### How the minimum direct gap of InS (R-3m) depends on number of layers

The question is at which number of layers the minimum direct gap of InS (R-3m) reaches 1.66 eV, within 0.04 eV. I answered it with LDA calculations in VASP. I took structures that had already been relaxed with HSE06+D3. The settings available to me are 1, 2, 3 and 4 layers, and nothing in between.

Starting at 2 layers, I got 1.22 eV. The result falls short of the target. One run can't tell me which way to move, so I tried 4 layers as well. It came out at 0.92 eV. That step went the wrong way. So I tried 1 layer, on the other side. It gives 1.67 eV. This is close enough to 1.66 eV. The search ends after three runs.

For reference, this is the full list of runs in order.

```
layers  minimum direct gap (eV)
2                          1.22
4                          0.92
1                          1.67
```